# Finding the share of In replaced by Ga that gives In3Se2S (single layer) a chosen lattice parameter b

The task is to find the share of In replaced by Ga that brings the lattice parameter b of In3Se2S (single layer) to 20.447 Å, within 0.060 Å. Each run is a PBEsol calculation in GPAW. Only the settings 0, 33.3, 50, 83.3 and 100 % are open to us.

The starting point is 50 %. There the value is 19.814 Å. This value is too low. One run does not show which way to go. So a second run is made at 33.3 %, and it gives 20.038 Å. By a linear estimate, the target lies at about 3 %. The nearest setting available is 0 %, which yields 20.416 Å. The result is close enough to 20.447 Å. The search is complete after three runs.